The aim is to find the share of Sb replaced by As at which InSb (zinc blende) has a Debye temperature of 181 K, within 3 K. Method: PET-OMat-S in UPET 0.3.1. The search is limited to 0, 25, 50, 75 and 100 %, as runs at other settings are not possible.

A run at 100 % yields 238 K.

Starting at the extreme setting left a value that is too high. Every remaining setting lies on one side. The next run uses 50 % and gives 206 K.

A linear estimate from the last two runs puts the target near 11 %. The closest setting, 0 %, gives 175 K.

With the target between 0 % and 50 %, 25 % is tried next. It gives 190 K.

Neither neighbour is within the tolerance: 0 % and 25 % bracket 181 K but both miss. Closest: 0 %, at 175 K. A straight line between the two gives roughly 10 %.